### Identifying, among crystals that contain lutetium, a crystal with a given volume per atom

The question is which of 10 crystals that contain lutetium has a volume per atom of 34.37 Å³, within 0.50 Å³. The volume per atom is calculated with PBE in VASP, one candidate at a time.

The table below gives the known mean atomic mass of every candidate.

| candidate | mean atomic mass (u) |
|---|---|
| LuCo6Ge6 (P6/mmm) | 74 |
| Lu2Fe4Si3Sn (Pma2) | 78 |
| LuTlTe2 (R-3m) | 159 |
| LuCrSn4 (Cmmm) | 117 |
| LuZr (WC type) | 133 |
| LuAlO3 (R32) | 50 |
| LuTaS2 (P-6m2) | 105 |
| Lu3ZrN4 (Pm-3m) | 84 |
| Sm2Lu3Fe19B6 (P6/mmm) | 65 |
| Lu4Fe3B6 (C2/m) | 72 |

Earlier results for crystals that contain lutetium show that those with a higher mean atomic mass mostly have a larger volume per atom, and this trend guided the choice.

The first candidate is LuZr, whose volume per atom comes out as 25.85 Å³. The value being too low, the search turns to LuTlTe2, which has a higher mean atomic mass (159 u). Its calculated value is 34.22 Å³. This crystal is therefore the one that was sought, and the search ended there.